An electronic permittivity of 5.7, within 0.1, is the target. The 14 candidates are crystals that contain zinc, and each is calculated individually with PBE in the unnamed code.

The candidates are listed below together with their minimum direct gap. Each value is taken from earlier calculations.

```
candidate,minimum direct gap (eV)
Zn4SiGe3N8 (P1),1.84
Zn2SeS (R3m),1.35
Ba3Nb2ZnO9 (P-3m1),3.11
Mg3ZnSe4 (P-43m),2.08
ZnBe3TeSe2S (Cm),1.75
ZnSiN2 (Pna2_1),3.47
ZnPbSeS (R3m),1.46
Zn3CdS4 (P3m1),1.50
ZnAl2Se4 (I-4),2.15
MgZn4S5 (R3m),2.15
ZnS (P6_3mc),2.03
ZnBe3Se3S (R3m),2.64
ZnPbTeSe (R3m),1.45
Zn2SeS (P-4m2),1.48
```

Earlier results for crystals that contain zinc show that those with a larger minimum direct gap mostly have a lower electronic permittivity. This guides the choice of candidates.

1. The first candidate is Zn2SeS (R3m). Its electronic permittivity comes out as 6.6.
2. Since the result is too high, Zn4SiGe3N8 is chosen next for its larger minimum direct gap of 1.84 eV. It yields 5.7.

The result meets the target of 5.7 within the tolerance. This crystal is the one sought, and the search ends after two runs.